**Tuning the lattice parameter a of ScIn3N4 (Pm) through the share of N replaced by C**

We look for the share of N replaced by C that gives ScIn3N4 (Pm) a lattice parameter a of 5.788 Å, within 0.008 Å, using PBEsol calculations in VASP. The available runs cover 0, 6.25, 12.5 and 25 % and nothing in between.

At 12.5 %, the first calculation yields 5.703 Å. That is too low, and a single run does not show which way to go, so a second run follows at 0 %. It gives 5.629 Å.

The last two results, joined by a straight line, suggest about 26.9 %. At 25 %, the nearest setting on offer, the value is 5.785 Å. The value meets the target of 5.788 Å within the tolerance. The search is complete after three runs.